For AlN (wurtzite), which strain along [11-20] under uniaxial stress gives a longitudinal speed of sound of 10.51 km/s, within 0.01 km/s? We answer this with calculations in Quantum ESPRESSO, using PBEsol. The choice of settings is limited to -0.75, 0, +0.75 and +1.5 %, and no further values can be calculated.

The first run, at 0 %, gives 10.54 km/s. That is too high, and one run does not show which way to go, so a second run is made at +1.5 %. It gives 10.47 km/s. From the last two runs, a linear estimate places the target near +0.64 %. The run at +0.75 %, the nearest available, yields 10.51 km/s. The result falls within the tolerance, so no further runs are needed. In all, three runs were made.